I want to find the thickness of a film with (110) faces at which NiCu (P4/mmm) has a mean nearest-neighbour distance of 2.5012 Å, within 0.0009 Å. For this, I run EAM calculations in LAMMPS 22 Jul 2025. I can run the calculations only at the following settings: 3.5, 7.1, 10.6 and 14.2 Å.

I start at 3.5 Å. The result is 2.5149 Å. Because the starting setting was already at the edge of the range and its result was too high, the search can only move in one direction. I take 7.1 Å and obtain 2.5017 Å. With this the target is met, and I close the search after two runs.